### Selecting among films with (110) faces by electron affinity

Which of 13 films with (110) faces reaches an electron affinity of 0.86 eV, within 0.10 eV? Candidates are calculated one after another with HSE06@PBE in GPAW. Geometries come from an earlier relaxation with r2SCAN. For each candidate, the band gap is available from earlier calculations. The values are as follows.

```
candidate     crystal structure    film  band gap (eV)
BAs(110)            zinc blende  15.2 Å            1.1
NbRuSb(110)        half-Heusler   8.7 Å            0.5
Na2PtH6(110)              Fm-3m  10.2 Å            4.7
LiMgAs(110)        half-Heusler   4.4 Å            2.3
GeSnSe2(110)             Cmc2_1  12.5 Å            1.6
CsKF2(110)               P4/mmm  11.4 Å            6.2
HfO2(110)              I4_1/amd   5.6 Å            5.5
MgTe2(110)                 Pa-3   9.9 Å            1.8
LuPO4(110)             I4_1/amd   9.6 Å            6.5
ZrSiO4(110)            I4_1/amd   9.4 Å            6.3
CdS(110)            zinc blende   8.2 Å            2.5
PbSe(110)             rock salt   8.6 Å            1.7
SnS2(110)                 I-42d  11.7 Å            2.6
```

For films with (110) faces, earlier results link a larger band gap to a smaller electron affinity in most cases. This trend guides which candidate comes next.

Starting with PbSe(110), the calculated electron affinity is 3.38 eV. The value is too high. CsKF2(110), whose band gap is larger at 6.2 eV, gives 0.64 eV. The last two results, joined by a straight line, point to a band gap of about 5.8 eV. Next is HfO2(110) (5.5 eV): 2.42 eV. The search rule, applied to the data collected, narrows the required band gap to between 5.5 eV and 6.2 eV. None of the candidates still untested lies inside these limits. CsKF2(110) came closest, with 0.64 eV. The search is therefore stopped without a crystal that meets the target of 0.86 eV.